Here is how I looked for the biaxial strain in the (001) plane that brings the in-plane stress of Sc5AlN6 (C2/m) to −8.8 GPa, within 0.8 GPa. All runs used SevenNet-0 in SevenNet 0.13.0. Only -2, -1, +1 and +2 % are available as settings for these runs.

Starting at −1 %, the calculation gave −3.9 GPa. With the current value too high, and given that more stretching needs more tensile stress, the sensible next step was −2 %. It produced −8.4 GPa. With that, the target of −8.8 GPa is met within the tolerance, and the search is done.